Looking through crystals that contain ruthenium for a given density of states near the Fermi level

Among 10 crystals that contain ruthenium, I searched for one with a density of states near the Fermi level of 0.887 states/eV per atom, within 0.020 states/eV per atom. The calculations used PBE in VASP, one candidate per run. The crystal structures had been relaxed beforehand with PBEsol, a different method from the one used here.

Below is the mean atomic mass of each candidate, known before the search.

| candidate | structure | mean atomic mass (u) |
|---|---|---|
| Ru3Mo3SiGe2 | P-6 | 84.9 |
| RuPbAs2 | R3m | 114.5 |
| CoRuSi4 | P4/mmm | 45.4 |
| PdRuSi | Amm2 | 78.5 |
| Ba2TiRuO6 | P4/mmm | 52.0 |
| RuMo3CN3 | P3m1 | 55.4 |
| VRu | CsCl type | 76.0 |
| HfTiCuRu | P4mm | 97.7 |
| Pd3Ru3Si2Ge | P-6 | 83.5 |
| ZnRu2Si | P4/mmm | 73.9 |

The choice was guided by earlier results for crystals that contain ruthenium. In those, a higher mean atomic mass mostly came with a higher density of states near the Fermi level.

The search began with Ba2TiRuO6. That gives 0.370 states/eV per atom. Too low, so I picked Ru3Mo3SiGe2, whose mean atomic mass is higher at 84.9 u. Its result is 1.038 states/eV per atom. The last two results, on a straight line, reach the target at a mean atomic mass near 77.5 u. Among the candidates left, PdRuSi is nearest with 78.5 u. It comes out at 0.570 states/eV per atom. The linear estimate from the last two results points to a mean atomic mass near 82.8 u. The closest remaining candidate is Pd3Ru3Si2Ge, with 83.5 u. Its result is 0.890 states/eV per atom. That settles it, after four runs in total.